Finding the right pressure for a target density in InAg3 (Cu3Au type)

At which pressure does the density of InAg3 (Cu3Au type) come to 10.77 g/cm³, within 0.04 g/cm³? I tried to answer this with PET-OMAD-S calculations in UPET. I could only run the calculations at 0, 2.5, 5 and 7.5 GPa, so the answer has to come from those settings.

The first calculation, at 0 GPa, comes out at 10.25 g/cm³. So far the value was too low. It is well established that pressure raises the density, so the next setting to try was 2.5 GPa, and it gave 10.53 g/cm³.

A straight line through the last two runs reaches the target at about 4.6 GPa. The nearest setting available is 5 GPa, and it gives 10.77 g/cm³. This is within the tolerance, so the search is over.